We search 14 crystals of space group Pm that contain nitrogen for a density of 10.23 g/cm³, within 0.20 g/cm³, calculating one candidate at a time with r2SCAN in VASP 6.6.1.

We start with what we have, the mean atomic mass of every candidate:

| candidate | mean atomic mass (u) |
|---|---|
| Sc2ZnSnN4 | 41.25 |
| Zr7HfC2N6 | 57.82 |
| HfTiRu2N2 | 76.09 |
| AlGa4In3N8 | 47.65 |
| Hf2Nb2CN3 | 74.60 |
| Zr3Hf3C2N4 | 74.10 |
| Ta3Nb3CN5 | 75.30 |
| AlIn2AsN4 | 48.45 |
| V2WCN2 | 54.29 |
| Al2Ga3InN6 | 38.50 |
| SiSn5N8 | 52.41 |
| ScGa3N4 | 38.77 |
| HfGe2N4 | 54.25 |
| YScAlN3 | 33.81 |

Among crystals of space group Pm that contain nitrogen, a higher mean atomic mass mostly goes with a higher density, judging by earlier results. That guides our choice here.

First up is Hf2Nb2CN3. It comes out at 10.88 g/cm³.

The result is above the target, so we go for a lower mean atomic mass. With Zr3Hf3C2N4, at 74.10 u, we get 10.16 g/cm³.

That is the one we want, so we stop the search after two runs.